### Searching among crystals of four elements for a given minimum direct gap

Among 10 crystals of four elements, which reaches a minimum direct gap of 0.389 eV to within 0.030 eV? GPAW 26.7.0 calculations with PBE+D3, one candidate at a time, will tell.

Earlier calculations give the following formation energies for the candidates.

\begin{tabular}{lrr}
\hline
candidate & structure & formation energy (eV/atom) \\
\hline
GaInSeS & R3m & -0.61 \\
Ga4SbAs2P & I-42m & -0.31 \\
MgZnAsI & P3m1 & -0.47 \\
Be2CdHgS4 & P3m1 & -0.66 \\
GaInSeS & P3m1 & -0.60 \\
AlBPN & R3m & -0.79 \\
MgZnPI & P3m1 & -0.51 \\
Ca2CdHgS4 & P3m1 & -1.19 \\
GaBPN & R3m & -0.46 \\
AlGa2InAs4 & Pm & -0.35 \\
\hline
\end{tabular}

In earlier results for crystals of four elements, formation energies and minimum direct gaps mostly move in opposite directions: a higher formation energy, a smaller minimum direct gap. The selection follows this trend. Starting with GaInSeS (R3m), the minimum direct gap comes out at 0.712 eV. Too high, so next comes a crystal with a higher formation energy: AlGa2InAs4, at -0.35 eV/atom. It gives 0.404 eV. This is the crystal that was looked for. Total: two runs.